At what biaxial strain in the (0001) plane does the minimum direct gap of GeBi3SbTe7 (P3m1) come to 0.394 eV, within 0.010 eV? The runs below, done with rev-vdW-DF2 in VASP, answer this. Keep in mind that we can run it at -3, -1.5, 0, +1.5 and +3 %, and at no other setting.

The first run, at 0 %, gave 0.318 eV. This is below the target, but a single run doesn't show which way to move. A second run at +1.5 % gave 0.249 eV. Going by a straight line through the last two points, the target should be reached near -1.7 %. The nearest available setting, -1.5 %, gave 0.399 eV. This result is close enough to 0.394 eV, so no further runs are needed. The search took three runs in total.